Matching a wanted defect formation energy among nitrogen vacancies

The goal is a crystal with a defect formation energy of 2.564 eV, within 0.040 eV, from a pool of 12 nitrogen vacancies. Calculations with PBEsol, run in GPAW, check the candidates one by one.

Earlier calculations supply one number per candidate, the outward shift of the neighbours:

| candidate | crystal structure | defect | mean outward shift of neighbours (Å) |
|---|---|---|---|
| ScAl2InN4 | P2/m | N vacancy (next to 3 Al, 1 In and 2 Sc), cell of 31 atoms | 0.052 |
| Ge2SiN4 | Imma | N vacancy (next to 2 Ge and 2 Si), cell of 27 atoms | 0.009 |
| Si3Ge3N8 | R-3m | N vacancy (next to 3 Ge and 1 Si), cell of 27 atoms | -0.002 |
| Si3N4 | P31c | N vacancy (site 3 of 4), cell of 27 atoms | -0.086 |
| SiGe5N8 | R-3m | N vacancy (next to 3 Ge and 1 Si), cell of 27 atoms | -0.005 |
| Ca2IN | R-3m | N vacancy, cell of 27 atoms | 0.176 |
| ScAlInN3 | P3m1 | N vacancy (next to 3 In and 3 Sc), −1.5% biaxial strain in the (0001) plane, cell of 23 atoms | 0.000 |
| Ge3N4 | P31c | N vacancy (site 3 of 4), cell of 27 atoms | -0.099 |
| Si3GeSn2N8 | Pm | N vacancy (site 1 of 8), cell of 27 atoms | -0.106 |
| ZrHfN2Cl2 | – | N vacancy (next to 3 Hf and 1 Zr), sheet, cell of 23 atoms | 0.013 |
| MgGeN2 | R-3m | N vacancy, cell of 27 atoms | 0.022 |
| InN | zinc blende | N vacancy, cell of 31 atoms | -0.048 |

The search is guided by earlier results for nitrogen vacancies, in which a larger outward shift of the neighbours usually came with a higher defect formation energy.

Calculated first, the N vacancy in Ge2SiN4 yields a defect formation energy of 3.138 eV. The value is above the target, so the next choice is the N vacancy in InN, with a smaller outward shift of the neighbours of -0.048 Å, and it gives 1.409 eV. A linear estimate from the last two results points to an outward shift of the neighbours near -0.010 Å. The closest remaining candidate is the N vacancy in SiGe5N8, with -0.005 Å, and its result is 2.570 eV. That is close enough to the target to end the search, after three runs, with this crystal.